### A crystal with a chosen effective hole mass, picked from single layers

Among 10 single layers, which one has an effective hole mass of 0.46 mₑ, within 0.06 mₑ? r2SCAN+rVV10 calculations in the unnamed code are run for one candidate at a time. Known minimum direct gap, taken from earlier calculations, per candidate:

```
candidate  minimum direct gap (eV)
In2Se3                       1.749
PbBi2Te4                     1.525
W4S3O5                       1.990
MoO3                         3.113
Pt2Sn3S10                    2.040
ZnPbO2                       3.651
V2MoO8                       2.084
SnS2                         2.210
MgTiO3                       3.954
WTe2                         1.178
```

The choice follows a trend seen in earlier results for single layers. There, a larger minimum direct gap mostly means a larger effective hole mass.

The search starts with Pt2Sn3S10. The result is 0.58 mₑ. Above the target. A smaller minimum direct gap is needed, so W4S3O5 comes next, with 1.990 eV. Its result is 1.14 mₑ. W4S3O5 goes against the rule of thumb. Its result is further from the target. The minimum direct gap alone does not decide. The search continues. Since the value exceeds the target, the next candidate should have a smaller minimum direct gap. I chose PbBi2Te4 (1.525 eV) and obtained 0.26 mₑ. A straight line through the last two results puts the target at a minimum direct gap of about 1.631 eV. Of the candidates left, In2Se3 comes nearest, with 1.749 eV. It gives 0.44 mₑ. That matches 0.46 mₑ. Search done after four runs.